### Screening crystals of space group C2 for a specified minimum direct gap

Among 9 crystals of space group C2, we seek a minimum direct gap of 0.8 eV, within 0.2 eV. Each trial is one HSE06@PBE calculation in GPAW. The structures had been relaxed beforehand with a different method, r2SCAN. Each candidate's mean atomic mass is available from the start:

| candidate | mean atomic mass (u) |
|---|---|
| Hf3Si3N8 | 52.27 |
| HfSi3Ge2N8 | 37.15 |
| Zn2Ge2AsP3 | 55.48 |
| HfWO5 | 63.19 |
| LaTa2AlS8 | 65.36 |
| LaTa2AlO8 | 54.65 |
| LaTa2AlSe8 | 96.63 |
| Al2In3Sb5 | 100.72 |
| YInSi2O7 | 33.81 |

Earlier results for crystals of space group C2 show that a higher mean atomic mass mostly goes with a smaller minimum direct gap. This guides the choice.

1. Candidate 1 is LaTa2AlSe8, which gives 1.3 eV.
2. This is too high, so a crystal with a higher mean atomic mass comes next: Al2In3Sb5, with a mean atomic mass of 100.72 u. It gives 0.9 eV.

This is the crystal sought, found after two runs.